The aim is to find the pressure at which GeBi2Te2S2 (Imm2) has a volume per atom of 27.1 Å³ within 0.2 Å³, using PBE calculations in VASP. Runs are available only at 0, 1.5, 3 and 6 GPa.

At 0 GPa, the starting point, the result is 31.0 Å³. The last result is too high. Given that pressure lowers the volume per atom, the search continues with 3 GPa. The result there is 28.5 Å³. A linear estimate from the last two runs puts the target near 4.7 GPa. The closest setting available is 6 GPa, and it yields 27.0 Å³. This meets the target of 27.1 Å³ within the allowed deviation. No further runs are needed.